The aim is the strain along [010] under uniaxial stress at which ZnSiO3 (Imm2) has a band gap of 2.656 eV (tolerance 0.010 eV). Runs were done with PBE in SIESTA 5.4.2. There are no runs outside -3, -2, -1 and 0 %, so intermediate settings cannot be checked.

At 0 % the result is 2.408 eV. Result of the first run is too low, and it was taken at the outermost setting. The search therefore continues on the only side left, with -1 %, giving 2.494 eV.

Fitting a line through the last two results puts the target near -2.9 %. I ran the nearest setting, -3 %: 2.652 eV. That is close enough to 2.656 eV to be within the tolerance, so no further runs are needed.

The table below lists every run from this procedure in the order it was carried out.

| strain (%) | band gap (eV) |
|---|---|
| 0 | 2.408 |
| -1 | 2.494 |
| -3 | 2.652 |